Sought here is the biaxial strain in the (010) plane at which Ca3SbP (Pmm2) attains a band gap of 0.306 eV, within 0.010 eV, as calculated with PBE in GPAW. For this search, the permitted settings are -2.25, -1.5, -0.75 and 0 % and no others.

With the first setting, 0 %, the value is 0.431 eV. Because the opening run already used the outermost setting and came out too high, the search could move in one direction only. The next run used -1.5 %, with the result 0.307 eV. This lies within the tolerance, and the search ends here.